Which biaxial strain in the (001) plane gives TaVO5 (C2/m) a density of 4.48 g/cm³, to within 0.01 g/cm³? We find out by calculating with PBE in VASP. The runs are limited to -1, 0, +1 and +2 %, and nothing in between.

The first run, at 0 %, gives 4.51 g/cm³.

Right now we are too high. Here the physics helps: stretching a crystal usually lowers its density. That points us to +1 %, which gives 4.48 g/cm³.

We now hit 4.48 g/cm³ within the tolerance, which finishes the search after two runs.